I wanted to know at which biaxial strain in the (110) plane the volume per atom of NbP (I4_1md) would come to 16.73 Å³, within 0.08 Å³. This was worked out with PBE calculations in VASP. Because runs were possible at -3, -1.5, 0, +1.5 and +3 % only, the search was restricted to this set of settings.

I started at -3 %, which gave 15.23 Å³. At this point the value was too low. From physics, stretching a crystal usually gives it more volume. Following this, -1.5 % was run next and gave 15.60 Å³. A linear estimate based on the last two runs gave about +3.1 %. The run at the nearest available setting, +3 %, gave 16.74 Å³. The result was within the tolerance, and the search ended here after three runs.